## Tuning the volume per atom of Si3SnO8 (C2/m) by adjusting the strain along [010] under uniaxial stress

The question here is at which strain along [010] under uniaxial stress the volume per atom of Si3SnO8 (C2/m) reaches 8.68 Å³, within 0.01 Å³. We answer it with PET-MAD-S 1.6 calculations in UPET. The available settings for this search are -3, -2, -1 and 0 %, so the answer has to be taken from these alone.

The initial setting is 0 %, and it gives 8.77 Å³. Because stretching a crystal usually gives it more volume, a result that is too high tells us which side of the range to try next. We therefore choose -1 % and obtain 8.74 Å³. A straight line through the last two runs reaches the target at about -3.0 %. The nearest available setting is -3 %, which gives 8.68 Å³. This is within the tolerance, and the search ends with three runs in total.